Search over biaxial strain in its plane for a chosen effective electron mass of Sc2BiSbTe2Se4 (single layer)

At which biaxial strain in its plane does the effective electron mass of Sc2BiSbTe2Se4 (single layer) come to 0.890 mₑ, within 0.040 mₑ? The search answers this with PBEsol calculations in VASP. Calculations are available only at -2, 0, +1 and +2 %.

The search starts at 0 %. The result is 0.164 mₑ.

The result is too low. A single run cannot show the direction. The next run is at −2 %, and it gives 0.872 mₑ. This value is close enough to the target. The search is complete.